**A crystal with a set Fermi velocity, sought among crystals of space group P3m1 that contain silver**

Among 9 crystals of space group P3m1 that contain silver, we seek one with a Fermi velocity of 4.8 ×10⁵ m/s (within 0.3 ×10⁵ m/s). Candidates are calculated singly, with PBE in GPAW, until one meets this.

The following table shows the volume per atom of the candidates, as found in earlier calculations.

| candidate | volume per atom (Å³) |
|---|---|
| Al2CuAg | 15.637 |
| Co2CuAg | 13.059 |
| InCuAg2 | 17.977 |
| CuAgIrRu | 14.603 |
| TiAl2Ag | 16.817 |
| InCuAg | 17.667 |
| CoCuAgIr | 14.031 |
| AlCuAg | 15.283 |
| InAgSn | 23.841 |

Within crystals of space group P3m1 that contain silver, earlier calculations suggest that a larger volume per atom usually comes with a higher Fermi velocity. That tendency guides which candidate is tried next.

The first candidate is AlCuAg, whose Fermi velocity comes out as 9.4 ×10⁵ m/s. That is too high, so the next candidate is a crystal with a smaller volume per atom: Co2CuAg, whose volume per atom is 13.059 Å³. It gives 4.7 ×10⁵ m/s. Since this agrees with 4.8 ×10⁵ m/s, the crystal sought has been found, after two runs.